The aim here is to find the strain along [11-20] under uniaxial stress at which AlAgS2 (P3m1) has a uniaxial stress of 0.800 GPa, give or take 0.100 GPa. Each run uses WC in SIESTA. Runs can be done only at -1, -0.5, +0.5 and +1 %, and at no other settings.

The search opens with a run at +0.5 %. The result is 0.514 GPa. The value so far is too low. Since more stretching needs more tensile stress, the next run uses +1 %, which gives 0.989 GPa. The search ends without a match. The target of 0.800 GPa falls between the results for the neighbouring settings +0.5 % and +1 %, and both miss the tolerance. +1 % comes closest with 0.989 GPa. Interpolating linearly puts the target at roughly +0.80 %.